We search 11 sheets that contain molybdenum for a minimum direct gap of 1.28 eV, with a tolerance of 0.03 eV. Candidates are calculated one by one using PBE+D3(BJ) in VASP 6.6.1.

The table below lists the mean nearest-neighbour distance of each candidate from earlier calculations.

| candidate | form | mean nearest-neighbour distance (Å) |
|---|---|---|
| W2MoTeS5 | single layer | 2.44 |
| V2MoSiO10 | 2 layers | 1.68 |
| WMoTeS3 | single layer | 2.45 |
| MoTeSe | 5 layers | 2.60 |
| NbReMo2S8 | 2 layers | 2.40 |
| W3MoS8 | single layer | 2.41 |
| WMoSe3S | single layer | 2.47 |
| WMo2Se3S3 | single layer | 2.44 |
| MoSeS | turned 180°, S over a hollow | 2.45 |
| TaNbMo2O11 | 2 layers | 1.81 |
| MoAsI | single layer | 2.65 |

Within sheets that contain molybdenum, earlier results show that the minimum direct gap is mostly smaller when the mean nearest-neighbour distance is larger. Candidates are chosen with this in mind.

The search begins with W2MoTeS5, which gives 1.74 eV.

Since the value is above the target, the next choice is MoAsI, whose mean nearest-neighbour distance is larger at 2.65 Å. The result is 0.43 eV.

The last two results, joined by a straight line, point to a mean nearest-neighbour distance near 2.51 Å. Running WMoSe3S, whose mean nearest-neighbour distance of 2.47 Å is the nearest among those left, gives 1.53 eV.

This is too high, so the next candidate has a larger mean nearest-neighbour distance: MoTeSe, with 2.60 Å. It gives 1.29 eV.

With this result the target of 1.28 eV is met, and the search among the crystals is complete.